We seek the biaxial strain in the (111) plane that brings the mean nearest-neighbour distance of BP (zinc blende) to 1.8993 Å, within 0.0030 Å, using PET-MAD-S 1.6 calculations in UPET 0.3.1. Given: calculations can be carried out at -4.5, -3, -1.5 and 0 % and at no intermediate or further setting.

At 0 %, the first run gives 1.9661 Å. The value so far is too high. Since stretching a crystal usually moves its atoms apart, the next setting is -1.5 %, on the side this indicates. It gives 1.9437 Å. The linear estimate is about -4.5 %, and the nearest setting available is -4.5 %. It gives 1.9013 Å. The result lies within the tolerance around the target 1.8993 Å. The search stops after three runs.